Minimum direct gap of PtSn3Se2S6 (Cm) and the pressure required for a given value

The task is to find the pressure at which PtSn3Se2S6 (Cm) has a minimum direct gap of 0.722 eV, to within 0.005 eV. The answer is sought through PBEsol calculations in GPAW 26.7.0 with local orbitals. Structural relaxation had been carried out earlier with r2SCAN+D3(BJ). Calculations are available at the following settings only: 0, 1, 2 and 3 GPa.

At 0 GPa, the starting point, the result is 0.646 eV. The search began at the end of the range. That first value was too low. So the remaining settings all lie on one side. Next comes 1 GPa, which gives 0.685 eV. A linear estimate from the last two results places the target near 1.9 GPa. The closest setting that can be used is 2 GPa, which yields 0.719 eV. That result lies within the tolerance, and the search is complete.